We sought the strain along [001] under uniaxial stress at which the net spin moment per atom of VO2 (rutile) reaches 0.29 μB within 0.01 μB, using LDA calculations in Quantum ESPRESSO. All structures used here were relaxed beforehand with PBE. Calculations are available only at the following settings: -3.6, -2.4, -1.2 and 0 %.

The first run, at 0 %, gives 0.31 μB.

The first run used the extreme setting and returned a value that was too high. This left settings on a single side of it, of which -1.2 % was tried next. The result was 0.29 μB.

This lies within the tolerance of the target value, and the search therefore stops here.